Runs with PBEsol in VASP were carried out on TiMo2Si6 (C222) to find the shear strain between [010] and [001] that gives a mean nearest-neighbour distance of 2.514 Å, within 0.001 Å. The runs are limited to 0, +1.5, +3 and +4.5 %, and no other settings can be calculated.

A first run was made at +3 %, giving 2.507 Å. This value is too low, and from a single run the direction of the correction cannot be told, so a second run was made at 0 %. It gave 2.514 Å. As the target is reached within the tolerance, the search is stopped. Two runs were made in all.